The task was to find which of 11 crystals of space group Cmmm had a formation energy of -1.8934 eV/atom, within 0.0900 eV/atom. The formation energy was calculated with r2SCAN in GPAW for one candidate at a time.

Before the search, the mean nearest-neighbour distance of each candidate was collected from earlier calculations:

\begin{tabular}{lr}
\hline
candidate & mean nearest-neighbour distance (Å) \\
\hline
HfWO4 & 2.0263 \\
MgZnO2 & 1.9454 \\
GaIn3 & 3.1322 \\
Fe2Ni9Pt & 2.4722 \\
ZrNb5N6 & 2.1845 \\
InFe5 & 2.5160 \\
TaW4Mo3 & 2.7339 \\
ZnCdO2 & 2.0159 \\
HfTi3N4 & 2.1478 \\
ZrTi3N4 & 2.1376 \\
ScInN2 & 2.2509 \\
\hline
\end{tabular}

Among crystals of space group Cmmm, a larger mean nearest-neighbour distance had mostly come with a higher formation energy in earlier results, so this trend was followed when picking candidates.

The first candidate was MgZnO2, with a calculated formation energy of -2.2144 eV/atom. The value was too low. The next candidate therefore had a larger mean nearest-neighbour distance: HfWO4, with 2.0263 Å, which gave -2.6745 eV/atom. The result for HfWO4 moved away from the target, against the rule of thumb, which showed that the mean nearest-neighbour distance was not all that mattered. The search continued. Because the result was too low, the search turned to a larger mean nearest-neighbour distance. ScInN2, with a mean nearest-neighbour distance of 2.2509 Å, gave -1.0064 eV/atom. A linear estimate from the last two results placed the target at a mean nearest-neighbour distance of about 2.1315 Å. The nearest candidate left was ZrTi3N4 (2.1376 Å), which gave -1.8819 eV/atom. Since this was close enough to -1.8934 eV/atom, this crystal was the one looked for and the search ended after four runs.